Target: a volume per atom of 10.84 Å³ (tolerance 0.03 Å³) for Zr3HfO8 (P-4m2), adjusted through the biaxial strain in the (001) plane. Method: PBEsol, VASP 6.6.1. Calculations are available only at -2, -1, 0, +1 and +2 %.

At 0 %, the first calculation yields 11.02 Å³.

Because stretching a crystal usually gives it more volume and the present value is too high, setting -1 % was taken next. It gave 10.85 Å³.

The result agrees with the target of 10.84 Å³ within the tolerance, so no further runs were made.